The search seeks, among 10 films that contain aluminium, one with a minimum direct gap of 2.7 eV to within 0.1 eV, calculating each candidate in turn with LDA in GPAW 26.7.0. Earlier calculations give the following mean nearest-neighbour distances for the candidates.

| candidate | crystal structure | film | mean nearest-neighbour distance (Å) |
|---|---|---|---|
| Al2PN(11-20) | P3m1 | 3.4 Å | 1.9001 |
| Al2SbAs(11-20) | R3m | 10.4 Å | 2.4781 |
| AlBAs2(11-20) | R3m | 9.1 Å | 2.1319 |
| AlIn3As4(010) | Cm | 6.3 Å | 2.5195 |
| AlP(10-10) | wurtzite | 13.4 Å | 2.3185 |
| AlN(10-10) | wurtzite | 5.4 Å | 1.7855 |
| Al2GaAsP2(11-20) | P3m1 | 3.9 Å | 2.3040 |
| AlGa4As5(010) | Cm | 4.0 Å | 2.3829 |
| Ga3AlAs4(010) | Cm | 4.0 Å | 2.3820 |
| AlInAsP(11-20) | R3m | 4.0 Å | 2.3706 |

Among films that contain aluminium, a larger mean nearest-neighbour distance has mostly gone with a smaller minimum direct gap in earlier results. The choice of candidates follows this rule.

Starting with Al2SbAs(11-20), the result is 1.0 eV. Since the value is too low, AlN(10-10) follows, with its smaller mean nearest-neighbour distance of 1.7855 Å. The result is 2.7 eV. This crystal meets the criterion, and the search concludes after two runs.